# Selection by density from crystals that contain caesium

I ask which of 13 crystals that contain caesium has a density of 8.23 g/cm³, within 0.10 g/cm³, and calculate the density for one candidate at a time with PBE in the unnamed code.

The table below gives the known mean atomic mass of all candidates.

| candidate | mean atomic mass (u) |
|---|---|
| Cs3Cl2 (Pm-3m) | 93.9 |
| CsSb2 (P4/nmm) | 125.5 |
| CsI (CsCl type) | 129.9 |
| Cs3Au2As2 (P-4m2) | 134.6 |
| Cs2CdSi (P4/mmm) | 101.6 |
| Cs3In (Cu3Au type) | 128.4 |
| CsLi2 (Pn-3m) | 48.9 |
| CsTa (P4/mmm) | 156.9 |
| CsH5 (P6/mmm) | 23.0 |
| CsHS (I4/m) | 55.3 |
| CsSe2 (cubic Laves) | 97.0 |
| CsAs (rock salt) | 103.9 |
| CsB3N3 (P-62m) | 29.6 |

The choice is guided by a trend seen earlier for crystals that contain caesium. Where the mean atomic mass is higher, the density is mostly higher as well.

1. CsSb2 comes first and gives 4.69 g/cm³.
2. Since the result lies below the target, I choose a candidate with a higher mean atomic mass. It is CsTa (156.9 u), and the result is 8.28 g/cm³.

With this result the crystal matches the target, and I stop.